Which of 15 crystals that contain zinc has a mean nearest-neighbour distance of 2.49 Å, within 0.03 Å? The mean nearest-neighbour distance is calculated for one candidate at a time. The calculations use PBE in the unnamed plane-wave code. Each candidate comes with a known mean atomic mass. The values are listed here.

| candidate | structure | mean atomic mass (u) |
|---|---|---|
| Ba2YZn4O8 | Cmmm | 50 |
| MgZn3O4 | R-3m | 36 |
| ScZnSi | P-6m2 | 46 |
| ZnFeNiO4 | Imma | 35 |
| ZnPt3S4O2 | Amm2 | 81 |
| Zn3Cd2PbSe6 | Cm | 92 |
| Mg2ZnHgO4 | Amm2 | 47 |
| CdZnS2 | R3m | 60 |
| Mg2ZnCdO4 | Cm | 36 |
| Zn2TeSe | P3m1 | 84 |
| Mg6Zn2PN | P4/mmm | 32 |
| ZnPd4Pb | P-6m2 | 116 |
| ZnGa4 | Ccce | 69 |
| MgZnCd4Te6 | Cm | 109 |
| MgZn2Se3 | Pmm2 | 65 |

The choice is guided by earlier results. In crystals that contain zinc, the mean atomic mass and the mean nearest-neighbour distance mostly rise together. A higher mean atomic mass points to a larger mean nearest-neighbour distance.

The first candidate is ZnFeNiO4. Its mean nearest-neighbour distance comes out at 1.92 Å.

The value is too low. The next crystal, Zn3Cd2PbSe6, has a higher mean atomic mass: 92 u. It gives 2.56 Å.

A linear estimate points to a mean atomic mass of roughly 86 u. Of the remaining crystals, Zn2TeSe is closest, with 84 u. The calculation gives 2.53 Å.

The last two results define a straight line. That line meets the target at a mean atomic mass near 73 u. So ZnGa4 is next, at 69 u. It yields 2.66 Å.

Against the rule of thumb, ZnGa4 moved the result away from the target. The mean atomic mass is not the only factor. The search continues. We were above the target. Following the rule of thumb, we tried Ba2YZn4O8, whose mean atomic mass of 50 u is lower. The result was 2.11 Å.

Draw a straight line through the last two results. It reaches the target near a mean atomic mass of 63 u. The closest remaining candidate is MgZn2Se3, with 65 u. Its result is 2.50 Å.

The value lies within the tolerance. The crystal we wanted has been found.